Reaching a set density in WSi2 (I4/mmm) by adjusting the pressure

At which pressure does the density of WSi2 (I4/mmm) come to 10.04 g/cm³, within 0.02 g/cm³? Calculations with PET-OMAD-S in UPET answer this. Results are available for 0, 2.5, 5 and 10 GPa, and nowhere in between.

First, at 5 GPa: 10.16 g/cm³.

It is known that pressure raises the density. With the current value too high, the next setting is 2.5 GPa, and it gives 10.05 g/cm³.

Since this lies within the tolerance of the target, no further runs are needed.